The question here is at which strain along [100] under uniaxial stress the density of Al4PtRh (P4/mmm) reaches 6.467 g/cm³, within 0.010 g/cm³, and calculations with PET-MAD-S 1.6 in UPET 0.3.1 are used to answer it. The search is confined to the settings 0, +1.5, +3 and +4.5 %, since these are the only ones at which a run can be made.

A first calculation at 0 % yields 6.603 g/cm³. It is known that stretching a crystal usually lowers its density. With the current value too high, this fixes the side on which the search must continue, and the run with +1.5 % returned 6.534 g/cm³.

A straight line through the last two runs reaches the target at about +3.0 %. The nearest available setting is +3 %, which gives 6.465 g/cm³. This lies within the tolerance, and the search ends here.